To find out at which strain along [100] under uniaxial stress the transverse strain of CrAu4 (I4/m) equals 0.427 % within 0.040 %, a series of PBE runs was made in VASP 6.6.1. The available runs cover -1, -0.5, +0.5 and +1 %, and nothing in between or beyond.

At +1 %, the first result is -0.404 %.

The value so far is too low. Since a crystal that is stretched in one direction usually shrinks across it, the next setting to try is +0.5 %, which gives -0.205 %.

A linear estimate from the last two runs points to about -1.09 %. We use -1 %, the closest setting available, and get 0.425 %.

This is close enough to the target of 0.427 %, and the search ends after three runs.

To keep track, the runs above are listed again in the table, in the same order in which they were made.

| strain (%) | transverse strain (%) |
|---|---|
| 1 | -0.404 |
| 0.5 | -0.205 |
| -1 | 0.425 |